Which of 11 crystals with the fluorite structure has a volume per atom of 12.871 Å³, within 0.500 Å³? The volume per atom is calculated for one candidate at a time with rSCAN in GPAW. The mean atomic mass of each candidate is already known and is listed below.

| candidate | mean atomic mass (u) |
|---|---|
| TiO2 | 27 |
| GeSn2 | 103 |
| RhSn2 | 113 |
| ZrSe2 | 83 |
| PtSn2 | 144 |
| PdSn2 | 115 |
| SnO2 | 50 |
| IrSn2 | 143 |
| BaF2 | 58 |
| CoSi2 | 38 |
| HfO2 | 70 |

A guide for the search comes from earlier results for crystals with the fluorite structure. Within this group, a higher mean atomic mass mostly goes with a larger volume per atom.

1. Starting with IrSn2, the calculated volume per atom is 21.458 Å³.
2. The value is too high, so the search turns to a lower mean atomic mass: ZrSe2, at 83 u, gives 23.672 Å³.
3. The result for ZrSe2 moved away from the target, against the rule of thumb, so the mean atomic mass is not all that counts. The search continues. Because the last result exceeds the target, TiO2 is taken next for its lower mean atomic mass of 27 u. Its result is 9.181 Å³.
4. From the last two points, a straight line suggests a mean atomic mass of about 41 u. Among those left, CoSi2 is closest at 38 u. Its result is 12.578 Å³.

That is within the tolerance, so this is the crystal the search was meant to find.